**A wanted Fermi velocity among crystals of space group Pmmm**

Which of 11 crystals of space group Pmmm has a Fermi velocity of 4.3 ×10⁵ m/s, within 0.1 ×10⁵ m/s? We calculate the Fermi velocity with PBEsol in SIESTA 5.4.2, one candidate at a time.

Earlier calculations supply the volumes per atom listed here for all candidates.

```
candidate	volume per atom (Å³)
CoNiCu2	10.83
SrCuSO	17.72
CuPbSO	17.47
Ni3Pt	11.70
ZrWSi2	15.80
NiCu3	10.94
TaNbRu2	15.56
TaVW2	15.50
TiPtSi2	14.00
MnFeNiPd	12.42
FeNi2Pt	11.95
```

The choice follows a trend seen in earlier results for crystals of space group Pmmm. Those with a larger volume per atom mostly have a higher Fermi velocity.

For ZrWSi2, the first candidate, the calculation gives 5.4 ×10⁵ m/s. The result exceeds the target. We move to a smaller volume per atom and pick TiPtSi2 (14.00 Å³), which gives 4.5 ×10⁵ m/s. The value is too high. Next comes MnFeNiPd, with a smaller volume per atom of 12.42 Å³, and it gives 3.2 ×10⁵ m/s. The search ends without a match. The results so far and the search rule place the wanted crystal at a volume per atom between 12.42 Å³ and 14.00 Å³, but no untried candidate falls in that range. The closest result is that of TiPtSi2, at 4.5 ×10⁵ m/s.